Searching films with (110) faces that contain selenium for a crystal with the wanted ionisation energy

I search 13 films with (110) faces that contain selenium for an ionisation energy of 4.128 eV, within 0.060 eV. Each candidate gets its own r2SCAN calculation in VASP.

Here is the mean nearest-neighbour distance for each candidate, as known from earlier calculations.

```json
[
  {"candidate": "MgPb2Te2Se(110)", "crystal structure": "I4mm", "film": "12.6 Å", "mean nearest-neighbour distance (Å)": 2.8636},
  {"candidate": "CaSe(110)", "crystal structure": "rock salt", "film": "6.2 Å", "mean nearest-neighbour distance (Å)": 2.9214},
  {"candidate": "MgSe(110)", "crystal structure": "zinc blende", "film": "8.4 Å", "mean nearest-neighbour distance (Å)": 2.5107},
  {"candidate": "CsYHgSe3(110)", "crystal structure": "Cmcm", "film": "12.2 Å", "mean nearest-neighbour distance (Å)": 2.8208},
  {"candidate": "GaCuSe2(110)", "crystal structure": "I-42d", "film": "7.9 Å", "mean nearest-neighbour distance (Å)": 2.3608},
  {"candidate": "Cd2TeSe(110)", "crystal structure": "–", "film": "9 Å, Te at the surface", "mean nearest-neighbour distance (Å)": 2.6570},
  {"candidate": "Cd3TeSe2(110)", "crystal structure": "Cmc2_1", "film": "8.7 Å", "mean nearest-neighbour distance (Å)": 2.6308},
  {"candidate": "HgSe(110)", "crystal structure": "zinc blende", "film": "10.9 Å", "mean nearest-neighbour distance (Å)": 2.6317},
  {"candidate": "Hg3TeSe2(110)", "crystal structure": "–", "film": "7 Å, Se at the surface", "mean nearest-neighbour distance (Å)": 2.7067},
  {"candidate": "ZrSeS(110)", "crystal structure": "Imma", "film": "5.3 Å", "mean nearest-neighbour distance (Å)": 2.4735},
  {"candidate": "SrMgSe2(110)", "crystal structure": "P4/mmm", "film": "14.8 Å", "mean nearest-neighbour distance (Å)": 2.8306},
  {"candidate": "ZnCu2GeSe2S2(110)", "crystal structure": "Pmn2_1", "film": "10.0 Å", "mean nearest-neighbour distance (Å)": 2.2772},
  {"candidate": "Pb2TeSe(110)", "crystal structure": "P4mm", "film": "6.3 Å", "mean nearest-neighbour distance (Å)": 2.8850}
]
```

For films with (110) faces that contain selenium, earlier results show the ionisation energy mostly falling as the mean nearest-neighbour distance rises. I use this to pick the next candidate. I start with MgSe(110), which gives 6.520 eV. Too high, so I move to a larger mean nearest-neighbour distance. CaSe(110) has 2.9214 Å and comes out at 4.155 eV. This meets the target 4.128 eV within the tolerance, and the search ends with this crystal.